# Finding a crystal with a chosen maximum zone-centre phonon frequency without LO shift among crystals of space group P3m1 that contain sulfur

Using UPET with PET-OMat-S, we calculate the maximum zone-centre phonon frequency without LO shift of one candidate at a time until one of the 9 crystals of space group P3m1 that contain sulfur comes within 5.00 cm⁻¹ of 349.78 cm⁻¹. The following table gives the mean nearest-neighbour distance for each candidate, as obtained in earlier calculations.

```
candidate,mean nearest-neighbour distance (Å)
Mg2Pb2SeS3,2.6237
Zn3HgTe3S,2.5927
MgZn3SeS3,2.3827
Hg4Te2SeS,2.7279
Cd2TeS,2.6481
Hg2TeS,2.6690
Hg8SeS7,2.6019
Zn2TeS,2.4466
Mg4Hg2SeS5,2.5068
```

The search is guided by a trend seen in earlier results for crystals of space group P3m1 that contain sulfur, where a larger mean nearest-neighbour distance mostly goes with a lower maximum zone-centre phonon frequency without LO shift. We start with Hg2TeS. Its maximum zone-centre phonon frequency without LO shift is 218.18 cm⁻¹. We fell short, so next comes MgZn3SeS3, whose mean nearest-neighbour distance of 2.3827 Å is smaller. Its result is 351.15 cm⁻¹. This crystal meets the target of 349.78 cm⁻¹ within the tolerance, so it is the one we were looking for. The search took two runs.